Task: find the number of layers that gives WSeS (P-3m1) a band gap of 1.82 eV, within 0.05 eV. The answer comes from LDA calculations done in GPAW 26.7.0. The available settings are 1, 2, 3 and 4 layers, and no others can be run.

At 2 layers, the first value is 1.03 eV. That is too low. One run does not show which way to go, so a second run is made at 4 layers. It gives 0.79 eV. The value moved in the wrong direction. A run on the opposite side, at 1 layer, gives 1.84 eV. This result is close enough to the target, so no further run is needed.